Setting the basal-plane Drude plasma energy of Ti (hcp) by adjusting the biaxial strain in the (0001) plane

The question is at which biaxial strain in the (0001) plane the basal-plane Drude plasma energy of Ti (hcp) reaches 3.544 eV, within 0.010 eV. I answered it with calculations using r2SCAN in the unnamed plane-wave code. Runs were only possible at -3.6, -2.4, -1.2 and 0 %, so the answer is limited to those points.

At 0 %, the first calculation comes out at 3.844 eV.

With the first run at the end of the range already too high, the search could only move one way. Running −1.2 % gave 3.738 eV.

Linearly, the last two runs point to about −3.4 %. I used −3.6 %, the nearest setting, and got 3.545 eV.

Close enough: the result is within tolerance, and three runs were needed in total.